## Determination of the biaxial strain in the (001) plane at which ZrHfO4 (P-4m2) attains a target band gap

The question addressed was at which biaxial strain in the (001) plane the band gap of ZrHfO4 (P-4m2) attains 4.336 eV, within 0.006 eV. It was answered by PBE calculations performed with VASP. Only the settings -1.5, -1, -0.5 and 0 % can be used for the runs.

The search was started at -1.5 %. The result was 4.372 eV. A value above the target was obtained in the first run, which used a setting at one end of the range. The search is therefore continued on the one remaining side, with -1 %. The result is 4.335 eV. The target of 4.336 eV is thus met within the tolerance, and the search is ended after two runs. The setting at which exactly 4.336 eV would be obtained is estimated by interpolation at about -1.014 %.